For TiNb (R-3m), the pressure is to be found at which the Fermi velocity comes to 3.991 ×10⁵ m/s, with a tolerance of 0.010 ×10⁵ m/s. The runs are done with PBE in VASP. Runs may be carried out at 0, 2.5, 5 and 10 GPa, and at no other settings.

A first run at 10 GPa gives 4.168 ×10⁵ m/s. Too high a value was returned by the first run, made at an extreme setting. This left settings on a single side, of which 5 GPa was taken next. It gave 4.053 ×10⁵ m/s. The linear estimate from the last two runs is about 2.3 GPa. At 2.5 GPa, the closest setting available, 3.987 ×10⁵ m/s is obtained. The result lies close enough to the target, and no further runs are needed. In total, three runs were made.

The runs are summarised below in the order in which they were made.

```
pressure (GPa)  mean Fermi velocity (×10⁵ m/s)
10                                       4.168
5                                        4.053
2.5                                      3.987
```